Which pressure brings the lattice parameter c of Mg4CBr4 (I4/mmm) to 15.611 Å? We accept anything within 0.030 Å. To find out, we run PBE in Quantum ESPRESSO 7.5. The catch is that runs exist for 0, 1.5, 3 and 6 GPa and for nothing in between.

At 0 GPa, the first run gives 15.899 Å.

The value came out too high. What we know is that pressure usually shortens the lattice parameters. So 1.5 GPa is the sensible next step. It gives 15.740 Å.

Draw a straight line through the last two runs. It hits the target at about 2.7 GPa. The nearest setting we can use is 3 GPa, and it gives 15.598 Å.

This meets the target 15.611 Å within the tolerance. No more runs are needed.